# Data for ZnCoO2 (P3m1): density against biaxial strain in the (0001) plane

At which biaxial strain in the (0001) plane does the density of ZnCoO2 (P3m1) reach 5.91 g/cm³, within 0.01 g/cm³? This is determined by calculations with LDA in VASP. No settings other than -3, -2, -1 and 0 % were considered in the calculations.

The search is started at -2 %, where 6.02 g/cm³ is obtained. The next run used -1 %, which gave 5.97 g/cm³. This setting was chosen on the side indicated by physics, since stretching a crystal usually lowers its density and the preceding value was too high.

By a linear estimate from the last two runs, the target lies at about +0.2 %. The run is made at the nearest available setting, 0 %, and gives 5.91 g/cm³. This value lies within the tolerance, so the search was concluded after three runs.